Screening crystals that contain potassium for a target minimum direct gap

The goal is a minimum direct gap of 8.17 eV, within 0.20 eV. We test 14 crystals that contain potassium one by one, using r2SCAN in VASP. We used structures relaxed with PBE.

Below, each candidate appears with its known mean atomic mass.

| candidate | structure | mean atomic mass (u) |
|---|---|---|
| K2PbO3 | Cmc2_1 | 55.57 |
| KF | rock salt | 29.05 |
| KBa4Sb3O | I4/mcm | 107.74 |
| K4I2O | I4/mmm | 60.88 |
| CsKTeCl6 | F-43m | 56.92 |
| KLaZr2O6 | Pmm2 | 45.64 |
| K2SiF6 | Fm-3m | 24.47 |
| RbKSn2I6 | P4/mmm | 112.34 |
| K3Cr2AgO8 | P-3m1 | 32.65 |
| KYHf2O6 | P4/mmm | 58.10 |
| KScHg2F8 | Cm | 53.10 |
| KScZr2O6 | P4/mmm | 36.25 |
| K3Cd2Cl7 | I4/mmm | 49.19 |
| KLiPdBr4 | Pmmm | 67.44 |

In earlier results for crystals that contain potassium, a smaller minimum direct gap mostly comes with a higher mean atomic mass. Candidates are chosen with this in mind.

We start with KLiPdBr4. It gives 1.18 eV.

Below the target, the search moves to a lower mean atomic mass and takes K2SiF6 (24.47 u). This gives 8.12 eV.

This is the crystal sought. In total, two runs were made.